# A worked search: matching a target electron affinity among single layers

Here we search 11 single layers for one with an electron affinity of 4.305 eV, with a tolerance of 0.080 eV. Each step is a revPBE calculation in SIESTA for a single candidate. The table below lists the band gap of each candidate, taken from earlier calculations.

```
candidate  band gap (eV)
Al3BN4               3.1
WMoS2O2              1.1
MoSe2                1.4
Ge2AsP               1.6
GeP                  1.7
ZrNCl                1.8
ZrIN                 0.7
WMoO4                1.1
GeAs                 1.4
CoCl2                0.4
MoO2                 0.9
```

Among single layers, earlier results show that the electron affinity is mostly smaller when the band gap is larger. This guides our choice of candidate.

1. Starting with Al3BN4, we get an electron affinity of 2.282 eV.
2. We are below the target, so we go to GeP, whose band gap of 1.7 eV is smaller. This gives 3.916 eV.
3. To bring the value up toward the target, we try MoSe2, with a smaller band gap of 1.4 eV. The result is 3.886 eV.
4. For MoSe2 the value went the wrong way, which the rule of thumb did not predict. This shows the band gap is only part of the story, and the search continues. Since the value falls short, we look for a smaller band gap. WMoS2O2 has 1.1 eV, and its result is 4.256 eV.

This crystal matches the target closely enough, and the search is complete.